This run series determines the strain along [001] under uniaxial stress at which the minimum direct gap of HfC (zinc blende) reaches 0.198 eV, within 0.004 eV. Each run is a PBEsol calculation in Quantum ESPRESSO. Runs are possible only at the following settings: -1.5, 0, +1.5 and +3 %.

Run one uses 0 %. It yields 0.208 eV. The result lies above the target. The direction of change is not yet known. The next run, at +1.5 %, gives 0.198 eV. The result matches the target of 0.198 eV within the tolerance. No further runs are needed.